The question is at which biaxial strain in the (0001) plane the maximum zone-centre phonon frequency without LO shift of Si (P6_3/mmc) reaches 492.62 cm⁻¹, to within 0.80 cm⁻¹. Calculations with DFTB+ at the SCC-DFTB level are used to answer it. Calculations are, however, available only at 0, +1.5, +3 and +4.5 %, so the answer must be drawn from these settings alone.

We begin at 0 %, which gives 508.50 cm⁻¹. At the extreme setting tried first, the value came out too high. This leaves only the settings on one side of it, and of these +1.5 % is the next to be tried, yielding 501.47 cm⁻¹.

Drawing a straight line through the two most recent results, one expects the target at roughly +3.4 %. At +3 %, the nearest available setting, the value is 497.13 cm⁻¹. A straight line through the last two runs reaches the target at about +4.6 %. The nearest available setting is +4.5 %, which gives 492.73 cm⁻¹. With the target met to within the tolerance, nothing further is required.